### Finding the biaxial strain in the (0001) plane that gives YB2 (P6/mmm) a chosen maximum zone-centre phonon frequency without LO shift

The maximum zone-centre phonon frequency without LO shift of YB2 (P6/mmm) is to be brought to 586 cm⁻¹, within 3 cm⁻¹, by choosing the biaxial strain in the (0001) plane. PBE calculations in Quantum ESPRESSO 7.5 are used. Calculations are available only at -1, 0, +1 and +2 %.

A first calculation at 0 % yields 595 cm⁻¹.

The value is too high. With only one run, the direction is unclear. A run at +1 % gives 584 cm⁻¹.

The value is within the tolerance of the target, so the search stopped.